Adjustment of strain along the line at right angles to a shortest lattice vector under uniaxial stress to set the minimum direct gap of InS (single layer)

The strain along the line at right angles to a shortest lattice vector under uniaxial stress is sought at which InS (single layer) has a minimum direct gap of 1.76 eV, with a tolerance of 0.01 eV. Calculations with PBEsol+D3(BJ) in GPAW decide the question. All calculations use structures previously relaxed with PBE. The set of permitted settings is restricted to -1.6, -0.8, 0, +0.8 and +1.6 %.

Starting at 0 %, the result is 1.71 eV.

The value falls short of the target, and the direction of the dependence is not yet known. A second run at +0.8 % gives 1.66 eV.

The linear estimate based on the last two runs is −0.80 %. At −0.8 %, the nearest setting available, the result is 1.76 eV.

The result lies within the tolerance, so the search ends here.